Which biaxial strain in its plane gives InS (single layer) the wanted ionisation energy

Finding the biaxial strain in its plane at which the ionisation energy of InS (single layer) is 7.225 eV, within 0.010 eV, took several PBE0@PBE calculations in GPAW 26.7.0, which I describe below. Before these calculations, the structures were relaxed with PBEsol. The settings open to us are -1.5, -0.75, 0, +0.75 and +1.5 %, and no other values can be run.

At 0 %, the first calculation came out at 7.279 eV. It was too high, and without a second point I had no idea which way to go, so I ran -0.75 % as well, giving 7.334 eV. On a straight line through the previous two points the target falls at about +0.74 %. Taking the nearest setting, +0.75 %, gave 7.225 eV. Since this lies within the tolerance, the search was complete after three runs.